# Setting biaxial strain in the (0001) plane to reach a chosen maximum atomic spin moment in Nb2Cr2SiC3 (P3m1)

At which biaxial strain in the (0001) plane does the maximum atomic spin moment of Nb2Cr2SiC3 (P3m1) reach 1.170 μB, within 0.008 μB? This is determined here through LDA calculations in GPAW 26.7.0. The runs were restricted to -1, -0.5, 0, +0.5 and +1 %, and no other settings can be evaluated.

Starting at 0 %, the value obtained is 1.102 μB. This is too low. As a single run does not show which direction to take, a second run is made at +0.5 %. It gives 1.142 μB. From the last two runs, a linear estimate puts the target at approximately +0.85 %. The nearest setting that can be used is +1 %, which gives 1.171 μB. The target is thereby reached within the tolerance, which ends the search after a total of three runs.